Objective: find the biaxial strain in the (001) plane at which the minimum direct gap of HfGeO4 (I4_1/a) reaches 4.613 eV, within 0.050 eV. Method: rev-vdW-DF2 calculations in CP2K. The crystal structures were relaxed beforehand with a different method, PBEsol. The accessible settings are limited to -3, -1.5, 0, +1.5 and +3 %.

The first run, at -3 %, gives 4.766 eV. First run at an extreme setting: value too high. Remaining settings are all on one side. Next run: 0 %, result 4.383 eV. A straight line through the last two runs reaches the target at about -1.8 %. The nearest available setting is -1.5 %, which gives 4.602 eV. The target of 4.613 eV is met within tolerance, and the search stops here.